For PdPtSi2 (Pmc2_1), we look for the biaxial strain in the (001) plane at which the density equals 9.856 g/cm³ within a tolerance of 0.010 g/cm³. The answer is found by running PBE calculations in VASP 6.6.1 at several settings. Calculations in this data set can be run only at -3, -2, -1 and 0 %, and no intermediate settings are available.

Starting at -3 %, the value obtained is 10.018 g/cm³. The result up to here was too high. Given that stretching a crystal usually lowers its density, the appropriate next setting was -2 %, and it gave 9.940 g/cm³. According to a linear estimate based on the last two runs, the target is reached at about -0.9 %. The nearest available setting is -1 %, where the result is 9.853 g/cm³. That result lies close enough to the target of 9.856 g/cm³, and no further runs were needed.

The runs described above are summarised in the table that follows, listed in the order in which they were run.

| strain (%) | density (g/cm³) |
|---|---|
| -3 | 10.018 |
| -2 | 9.940 |
| -1 | 9.853 |